Searching films with (001) faces that contain oxygen for a wanted electron affinity

Using the unnamed code with r2SCAN, I went through 8 films with (001) faces that contain oxygen one at a time to find one with an electron affinity of 2.668 eV, within 0.100 eV. The crystal structures were relaxed with PBE beforehand.

We already have the band gap for all candidates from earlier calculations:

```
candidate	crystal structure	film	band gap (eV)
SrMgO2(001)	Pnma	17.1 Å	3.30
GaInO3(001)	C2/m	17.9 Å	0.91
Mg2ZnO3(001)	Immm	9.1 Å	1.89
YTaO4(001)	P2_1	5.4 Å	2.88
VO2(001)	rutile	4.3 Å	0.24
MgGeO3(001)	C2/m	11.5 Å	1.93
HfO2(001)	P2_1/c	10.6 Å	4.74
ZnSnO3(001)	C2/m	7.6 Å	2.12
```

The choice leans on earlier results for films with (001) faces that contain oxygen, where a larger band gap has mostly meant a smaller electron affinity.

ZnSnO3(001) goes first and comes out at 5.912 eV. That's too high, so next is a crystal with a larger band gap: HfO2(001), at 4.74 eV. It gives 2.739 eV. This result fits, so this crystal is the answer and the search ends.